Which of 9 crystals that contain cadmium has a maximum zone-centre phonon frequency without LO shift of 213.4 cm⁻¹, within 40.0 cm⁻¹? Each candidate is calculated in turn. The calculations use PBEsol in VASP. Known values of the mean atomic mass for the candidates are these.

```
candidate	structure	mean atomic mass (u)
ZnCd2Pt	P4/mmm	121
CaMg2CdS4	Cm	41
MgCdS2	P-4m2	50
Zn4CdTe5	R3m	101
CdO	wurtzite	64
ZnCdC2O6	R-3	30
BeCdNCl	P3m1	43
CdSnPb2Se4	R3m	120
Ga2CdO4	spinel	45
```

Earlier results for crystals that contain cadmium show a trend. Those with a higher mean atomic mass mostly have a lower maximum zone-centre phonon frequency without LO shift. This guides the choice. The rule applies only to crystals that contain cadmium.

The opening candidate is CdO, with a result of 435.8 cm⁻¹. The result is too high. Next comes Zn4CdTe5, with a higher mean atomic mass of 101 u. Its value is 197.3 cm⁻¹. It matches the target of 213.4 cm⁻¹. The search stops after two runs.